We search 11 crystals that contain magnesium for one with a band gap of 1.985 eV to within 0.080 eV, running PBE calculations in CP2K one candidate at a time.

The table below lists the volume per atom for every candidate, taken from earlier calculations.

| candidate | structure | volume per atom (Å³) |
|---|---|---|
| Mg2Zn3CdO6 | Cm | 13.2 |
| Mg3BiAs | Pmm2 | 28.6 |
| MgAl5 | C2/m | 17.5 |
| Mg2Zn2AgAu | P-6m2 | 17.8 |
| MgCdGe2O6 | R3 | 11.1 |
| Mg2ZrSiO6 | R3 | 10.4 |
| MgCd2S3 | I-4m2 | 25.5 |
| MgZnFeH6 | F-43m | 7.2 |
| MgZnCdO3 | Cm | 13.9 |
| MgTlH3 | cubic perovskite | 13.5 |
| KMgP | P4/nmm | 25.9 |

Among crystals that contain magnesium, a larger volume per atom has mostly gone with a smaller band gap in earlier results, which helps us decide what to try.

Our first calculation is for Mg2Zn3CdO6, and it gives a band gap of 1.073 eV. We need to go up, so we try a smaller volume per atom: MgZnFeH6 at 7.2 Å³, which gives 2.012 eV. That lies close enough to 1.985 eV, so this is the crystal the search was meant to find.